## Biaxial strain in the (001) plane as a means of setting the mean nearest-neighbour distance of ScGa3O6 (Cm)

The question addressed here is what biaxial strain in the (001) plane gives ScGa3O6 (Cm) a mean nearest-neighbour distance of 1.856 Å, within 0.001 Å. It is answered by a sequence of GFN1-xTB calculations in tblite. Calculations are available only at the following settings: 0, +1, +2 and +3 %.

The initial setting is 0 %, and the corresponding result is 1.851 Å. So far the result is too low. It is known that stretching a crystal usually moves its atoms apart. The search therefore moves to +1 %, which yields 1.856 Å. This is close enough to the target of 1.856 Å to satisfy the tolerance. The search therefore ends, having required two runs.